# A target maximum atomic spin moment among crystals that contain tin

This search goes through 12 crystals that contain tin for a maximum atomic spin moment of 1.170 μB, within 0.040 μB. PBE+D3(BJ) calculations in VASP 6.6.1 treat one candidate at a time. The table lists the mean nearest-neighbour distance of each candidate, taken from earlier calculations.

```
candidate	structure	mean nearest-neighbour distance (Å)
VSn2S6	P-3m1	2.51
Al2CuSnO6	P-3m1	1.91
V2Sn3Se2S8	P3m1	2.52
Hf2VSnSe8	P-3m1	2.64
VSn3Se2S6	P2/m	2.52
VSn3Se4S4	P-3m1	2.59
Ti2VSnSe8	P-3m1	2.58
CdCu2SnO4	C2	2.01
Cd3Cu2Sn3O8	P4mm	2.14
CuSn3O4	Fmm2	2.06
NbVSn2Te8	P2/m	2.85
VSn3SeS7	P3m1	2.54
```

In earlier results for crystals that contain tin, mean nearest-neighbour distance and maximum atomic spin moment mostly rise together. A candidate with a larger mean nearest-neighbour distance is therefore expected to have a larger maximum atomic spin moment.

The search starts with V2Sn3Se2S8, which gives 1.230 μB.

Too high. Next comes VSn2S6, with a smaller mean nearest-neighbour distance of 2.51 Å. Result: 1.177 μB.

The result lies within the tolerance, so this is the crystal being sought.